We want to find the strain along [010] under uniaxial stress at which Al5Ga2InSb2As6 (Pm) has a volume per atom of 24.85 Å³, allowing a tolerance of 0.02 Å³. The calculations use PBEsol in GPAW 26.7.0. The available settings for this search are -2, -1, 0, +1 and +2 %, so the answer has to be taken from these alone.

A first calculation at 0 % gives a value of 24.97 Å³. With the value too high, the choice of the next setting follows from the fact that stretching a crystal usually gives it more volume. Accordingly, -2 % is tried next, and it yields 24.72 Å³. Based on a linear estimate through the last two runs, the target should lie at about -1.0 %. At -1 %, the nearest available setting, the result is 24.84 Å³. Since this matches the target of 24.85 Å³ within the tolerance, no further runs are needed.